## Finding the strain along [001] under uniaxial stress that gives Al2O3 (C2/m) the band gap we want

This example shows how to search for the strain along [001] under uniaxial stress that brings the band gap of Al2O3 (C2/m) to 6.47 eV, within 0.01 eV. Each run is an mBJ calculation in VASP. Before these calculations, the crystal structures were relaxed with a different method, PBEsol. Only the following settings are available for the runs: -2, -1, 0, +1 and +2 %.

Starting at 0 %, we obtain 6.52 eV. Since the result is too high and one point tells us nothing about the direction, we add a run at −2 %. This gives 6.61 eV. If we draw a straight line through the last two results, it meets the target at roughly +1.1 %. We therefore run at +1 %, the closest available setting, and get 6.46 eV. This is near enough to 6.47 eV, so we stop after three runs.